Selection of crystals with the fluorite structure by density of states near the Fermi level

The task is to identify which of 8 crystals with the fluorite structure has a density of states near the Fermi level of 0.249 states/eV per atom, within 0.009 states/eV per atom. The density of states near the Fermi level is calculated for one candidate at a time with LDA in FLEUR. The calculations were performed on structures that had been relaxed beforehand with r2SCAN. Each candidate is listed below together with its known mean atomic mass.

| candidate | mean atomic mass (u) |
|---|---|
| ScH2 | 16 |
| NiSi2 | 38 |
| MgH2 | 9 |
| CoSi2 | 38 |
| CaSi2 | 32 |
| IrSi2 | 83 |
| LuH2 | 59 |
| AuO2 | 76 |

Among crystals with the fluorite structure, a higher mean atomic mass has in earlier results mostly gone with a higher density of states near the Fermi level. The choice of candidates is guided accordingly.

The initial candidate is MgH2, which gives 0.088 states/eV per atom.

With the result too low, a candidate with a higher mean atomic mass is selected, namely CaSi2 at 32 u. It yields 0.413 states/eV per atom.

The linear estimate based on the last two results corresponds to a mean atomic mass of approximately 20 u. The next candidate is therefore ScH2, with 16 u, which gives 0.246 states/eV per atom.

The search is therefore complete, with this crystal as the result after three runs.